Using PBEsol in VASP, we searched for the biaxial strain in the (001) plane at which the strain normal to the plane of NiSi (Pnma) equalled 1.3 % within 0.3 %. The available settings were -2.4, -1.2, +1.2 and +2.4 %, and no calculations were made between or beyond them.

The search started with a run at +1.2 %, which gave -1.2 %.
The result so far was too low. Since a crystal that is stretched in a plane usually gets thinner across it, the next run used -1.2 %, which gave 1.4 %.
This was within the tolerance of the target, and the search ended after two runs.